Which of 9 crystals that contain zinc has a band gap of 4.220 eV, to within 0.090 eV? To answer this, the band gap is calculated for one candidate at a time, with HSE12s in the unnamed code. The crystal structures had been relaxed beforehand with another method, r2SCAN.

As a guide, the table below shows the mean atomic mass of each candidate, known beforehand.

```
candidate  structure  mean atomic mass (u)
ZnBeS2         I-42d                    35
MgZnS2         I-42d                    38
ZnS              R3m                    49
Zn5Cd2S7         R3m                    55
ZnGeO3           R3c                    37
Zn5Cd2Se7        R3m                    79
CdZnS2         I-42d                    60
ZnAs            Pbca                    70
Zn5Cd2Te7        R3m                   103
```

Since earlier results for crystals that contain zinc show the band gap mostly to be smaller when the mean atomic mass is higher, the candidates are chosen with this in mind.

We start with Zn5Cd2Te7. Its band gap is 1.895 eV.

That is too low, so the next candidate is a crystal with a lower mean atomic mass: Zn5Cd2S7, whose mean atomic mass is 55 u. It gives 2.681 eV.

The result is below the target. We therefore move to a lower mean atomic mass and take ZnBeS2 (35 u), which gives 4.192 eV.

This crystal meets the requirement, and the search is complete.